# Isotropic strain required for a given energy above the undeformed crystal of Ga2O3 (corundum)

The aim is to find the isotropic strain at which the energy above the undeformed crystal of Ga2O3 (corundum) reaches 49 meV/atom, within 2 meV/atom. This is determined with PBEsol calculations in the unnamed plane-wave code. Runs are available at +0.75, +1.5, +2.25 and +3 % and at no intermediate or further settings.

A first run at +0.75 % results in 3 meV/atom. Because the energy rises as the crystal is deformed further, a value that is too low indicates which side to search. The next setting was +1.5 %, and the result was 13 meV/atom. The change was in the right direction but too small. Going further, to +2.25 %, gives 28 meV/atom. The last step went in the right direction but not far enough, so the next run is at +3 %. It gives 49 meV/atom. This is within the tolerance, so the search ends after four runs.

For reference, the runs described above are collected in the table below in the order in which they were made.

```
strain (%)  energy above the undeformed crystal (meV/atom)
0.75                                                     3
1.5                                                     13
2.25                                                    28
3                                                       49
```